Setting the density of states near the Fermi level of Sr2RuSnO6 (I4/m) by adjusting the biaxial strain in the (001) plane

Problem: at which biaxial strain in the (001) plane does the density of states near the Fermi level of Sr2RuSnO6 (I4/m) reach 0.47 states/eV per atom, within 0.01 states/eV per atom? I answer this with vdW-DF-cx calculations in SIESTA. The structures used here had already been relaxed with PBE. For the calculations, I am limited to -1.5, 0, +1.5 and +3 %.

A first run at 0 % yields 0.45 states/eV per atom.

This is too low, and one run does not tell me which way to go, so I try +3 %. It gives 0.29 states/eV per atom.

That moved away from the target. I turn back and run at -1.5 %, which gives 0.50 states/eV per atom.

The results for -1.5 % and 0 % lie on either side of the target of 0.47 states/eV per atom, and there is no setting between them. Neither is within the tolerance. The closer one is 0 %, with 0.45 states/eV per atom. By linear interpolation the target corresponds to about -0.6 %.

All runs from the steps above are listed below in the order I made them.

```
strain (%)  DOS within 0.2 eV of the Fermi level (states/eV per atom)
0                                                                0.45
3                                                                0.29
-1.5                                                             0.50
```